Which pressure brings the lattice parameter a of Rh (fcc) to 3.7787 Å within 0.0030 Å? r2SCAN runs in the unnamed plane-wave code decide it. Only 0, 5, 10 and 15 GPa are available as settings.

The first setting, 0 GPa, gives 3.8013 Å.

The value is too high. Since pressure usually shortens the lattice parameters, the next setting is 10 GPa, which gives 3.7600 Å.

The last two points, joined by a straight line, give about 5.5 GPa. Closest available is 5 GPa, giving 3.7797 Å.

This lies within tolerance. No further runs are needed.